We searched for the strain along [0001] under uniaxial stress at which W3Mo5N8 (P-6m2) had a volume per atom of 10.16 Å³, allowing a deviation of 0.01 Å³. All runs used r2SCAN in VASP 6.6.1. We restricted ourselves to -0.75, 0, +0.75 and +1.5 %, because no calculations could be carried out at any other setting.

As a starting point we chose 0 %. The result was 10.08 Å³.
We were too low at this stage. Since stretching a crystal usually gives it more volume, we moved to +1.5 %, on the side that should correct this. That run gave 10.16 Å³.
Since this was close enough to the target of 10.16 Å³, no further runs were needed.